**Matching a wanted minimum direct gap within crystals that contain fluorine**

Which of 10 crystals that contain fluorine has a minimum direct gap of 4.29 eV, within 0.20 eV? To find out, I calculated the minimum direct gap with PBE in GPAW for one candidate after another. The structures used here had already been relaxed with PBEsol.

Each candidate is listed below with its mean atomic mass, known in advance.

| candidate | mean atomic mass (u) |
|---|---|
| LiAuF6 (R-3) | 39.7 |
| K2SiF6 (Fm-3m) | 24.5 |
| SnF2 (rutile) | 52.2 |
| Cs2ZrF6 (P-3m1) | 52.3 |
| BeF2 (P6_222) | 15.7 |
| CsRbInAgF6 (F-43m) | 55.5 |
| TlSnF3 (cubic perovskite) | 76.0 |
| NaPF6 (Fm-3m) | 21.0 |
| CsAs4F13 (I-4) | 37.8 |
| LiF (rock salt) | 13.0 |

I chose candidates using a trend from earlier results for crystals that contain fluorine. Within this group, a higher mean atomic mass is mostly accompanied by a smaller minimum direct gap.

The first candidate was NaPF6. Its minimum direct gap came out as 7.04 eV. To bring the value down, I turned to a crystal with a higher mean atomic mass. That was LiAuF6, at 39.7 u, which gave 2.01 eV. From a linear estimate through the last two results, the target lies near a mean atomic mass of 31.2 u. The closest remaining candidate is CsAs4F13, at 37.8 u. It gave 5.50 eV. After three runs, I stopped the search without a match. Judging from the results so far and the rule that guided the search, the wanted crystal should have a mean atomic mass between 37.8 u and 39.7 u, but none of the untried candidates lies in that range. The closest result was that of CsAs4F13, at 5.50 eV.